**Biaxial strain in the (10-10) plane as a means of fixing the band gap of InBO3 (R-3c)**

Aim: to find the biaxial strain in the (10-10) plane at which the band gap of InBO3 (R-3c) reaches 4.75 eV, within 0.01 eV. Method: HSE06@PBE calculations in GPAW. Before these calculations, all structures were relaxed with r2SCAN. Only the settings -4.5, -3, -1.5 and 0 % are available for the calculations.

Starting at 0 %, the calculation yields 4.62 eV.

Since the result at the extreme setting was already too low, the search continues on the one remaining side with −1.5 %, which gives 4.75 eV.

The value is within the tolerance, which ends the search after two runs.